**Finding a target band gap within crystals of four elements**

We search 13 crystals of four elements for one with a band gap of 1.328 eV to within 0.200 eV. Candidates are calculated one after another using r2SCAN0 in the unnamed plane-wave code.

As a starting point, the table below gives the mean nearest-neighbour distance of each candidate, taken from earlier calculations.

```
candidate    structure  mean nearest-neighbour distance (Å)
LaYV2O8            I-4                                1.822
Sr2TiPtO6         I4/m                                2.070
MgCdTeS             Cm                                2.562
GaAgHg2Te4       I-42m                                2.695
Mg2Cd2Te3S          Cm                                2.646
Ca2TiPtO6         I4/m                                2.026
Mg2Cd2TeS3          Cm                                2.513
Al2GaAg3Se6         C2                                2.466
Ga3CuAs2Se2      P-4m2                                2.425
Ti2PdPtGe2       P-4m2                                2.547
Ga3AuAs2Se2      P-4m2                                2.455
Zn2GaAgTe4       I-42m                                2.645
Ca3NbVO8            Cm                                1.876
```

In crystals of four elements, as earlier results show, those with a larger mean nearest-neighbour distance mostly have a smaller band gap. The search is directed accordingly.

A first calculation for Mg2Cd2TeS3 yields 2.810 eV. The value exceeds the target, so we turn to a larger mean nearest-neighbour distance and calculate GaAgHg2Te4 (2.695 Å), which yields 1.420 eV. The search thus ends with this crystal, which meets the target within the tolerance.